# Searching crystals of space group P4/mmm that contain nickel for a given formation energy

This search runs through 12 crystals of space group P4/mmm that contain nickel one by one. It stops at a formation energy of -0.40 eV/atom, within 0.02 eV/atom. All calculations use PBE in VASP 6.6.1. Below, each candidate appears with its known mean atomic mass.

| candidate | mean atomic mass (u) |
|---|---|
| Ni3IrSi8 | 49.4 |
| In2Ni8As | 70.4 |
| Mn8Fe5Ni3 | 55.9 |
| Ni9PtRu2 | 77.1 |
| Zn2Al3Ni5 | 50.5 |
| Ti4NiCu5 | 56.8 |
| FeCoNiPt | 92.1 |
| AlCoNi6 | 54.8 |
| Zn2NiAu | 96.6 |
| NiPt | 126.9 |
| TiAlNi6 | 53.4 |
| NbAl2Ni9 | 56.3 |

Among crystals of space group P4/mmm that contain nickel, a higher mean atomic mass mostly goes with a higher formation energy. Earlier results show this. The choice of candidate follows it. Ti4NiCu5 is calculated first. It gives -0.05 eV/atom. The result is too high. Next is Ni3IrSi8, with a lower mean atomic mass (49.4 u). It gives -0.40 eV/atom. This crystal meets the target of -0.40 eV/atom. The search stops.